Candidates: 12 films with (101) faces. Wanted: a work function of 5.441 eV, tolerance 0.080 eV. The work function is computed candidate by candidate with LDA in VASP 6.6.1. The mean nearest-neighbour distance of each candidate is known from earlier calculations. The table below lists them.

| candidate | crystal structure | film | mean nearest-neighbour distance (Å) |
|---|---|---|---|
| Ni2CuAg(101) | – | 8 Å, Ag at the surface | 2.417 |
| Mg2Ni(101) | I4/mcm | 5.9 Å | 2.468 |
| Fe2B(101) | I4/mcm | 4.7 Å | 2.024 |
| AlNi2Cu(101) | – | 8 Å, Al at the surface | 2.429 |
| Hf2Si(101) | I4/mcm | 6.0 Å | 2.658 |
| CuO(101) | P4_2/mmc | 10.0 Å | 1.854 |
| Hf10Ga2Si3(101) | – | 10 Å, Ga at the surface | 2.683 |
| Ta2Ni(101) | I4/mcm | 3.8 Å | 2.463 |
| NiCu(101) | P4/mmm | 6.0 Å | 2.400 |
| Ni2CuRu(101) | – | 8 Å, Ru at the surface | 2.433 |
| Hf10Al2Si3(101) | – | 10 Å, Al at the surface | 2.689 |
| Hf10Si3Ge2(101) | – | 10 Å, Ge at the surface | 2.682 |

Earlier results for films with (101) faces show a trend. Those with a larger mean nearest-neighbour distance mostly have a smaller work function. This guides the choice of the next candidate.

The first candidate is Ta2Ni(101). Its work function comes out as 4.519 eV. The result is below the target. NiCu(101) has a smaller mean nearest-neighbour distance (2.400 Å) and is tried next. It gives 5.422 eV. The target was 5.441 eV. This crystal meets it. No further candidates are needed.